**Worked example: choosing from crystals of space group P-6m2 by band gap**

Worked exercise: from a list of 9 crystals of space group P-6m2, identify one with a band gap of 0.663 eV, give or take 0.030 eV. The calculations use WC in FLEUR and are done one by one. Before these calculations were made, each structure was relaxed using rev-vdW-DF2.

For every candidate the mean atomic mass is known beforehand, as listed here.

| candidate | mean atomic mass (u) |
|---|---|
| WMoTe4 | 131.7 |
| Mo2Te3Se | 108.9 |
| ReMoSe4 | 99.7 |
| TaWP2I2 | 113.4 |
| WMoP2I2 | 99.3 |
| WMoS4 | 68.0 |
| WMoSe4 | 99.3 |
| MoSeS | 69.0 |
| BN | 12.4 |

Previous results for crystals of space group P-6m2 suggest that a higher mean atomic mass generally accompanies a smaller band gap. The choice of candidate is guided by this. The first candidate is BN, whose band gap comes out at 4.247 eV. Since the value is too high, we choose Mo2Te3Se, with a higher mean atomic mass of 108.9 u, and obtain 0.331 eV. The straight line through the last pair of results reaches the target at a mean atomic mass of about 100.7 u. We therefore take ReMoSe4, whose mean atomic mass is 99.7 u, and find 0.000 eV. This result for ReMoSe4 runs against the rule of thumb, showing that other things besides the mean atomic mass matter. The search continues. Since the value is too low, we choose MoSeS, with a lower mean atomic mass of 69.0 u, and obtain 0.664 eV. With this result we have found the crystal sought, and the search ends.